This search targets a volume per atom of 26.066 Å³, within 0.080 Å³, for Pb2SeS (Pmm2). The variable is the biaxial strain in the (001) plane, and PBEsol calculations in SIESTA supply each value. We restrict the runs to -4.5, -3, -1.5 and 0 %, and no intermediate settings are computed.

At 0 %, the first calculation yields 27.639 Å³. The current result is too high, and stretching a crystal usually gives it more volume. The next run therefore uses -3 % and yields 26.616 Å³. From the last two runs, a linear estimate gives about -4.6 %. The nearest setting we can use is -4.5 %, which yields 26.112 Å³. This value, 26.112 Å³ at -4.5 %, meets the target, and the search stops.

For reference, the table below gives the full sequence of runs described so far.

\begin{tabular}{lr}
\hline
strain (\%) & volume per atom (Å³) \\
\hline
0 & 27.639 \\
-3 & 26.616 \\
-4.5 & 26.112 \\
\hline
\end{tabular}